ScInN2 (P3m1): setting the band gap by means of biaxial strain in the (0001) plane

The aim is to find the biaxial strain in the (0001) plane at which the band gap of ScInN2 (P3m1) reaches 1.12 eV, within 0.02 eV. This is determined by calculations with PBE in VASP. Calculations are available only at the following settings: 0, +1.2, +2.4 and +3.6 %.

A first calculation is carried out at +3.6 %. It gives 0.90 eV. With the first run placed at the limit of the range and its value below the target, the choice of direction is fixed. The workflow proceeds to +2.4 %, for which the result is 1.12 eV. The deviation from 1.12 eV is within the tolerance. The search is therefore complete after two runs.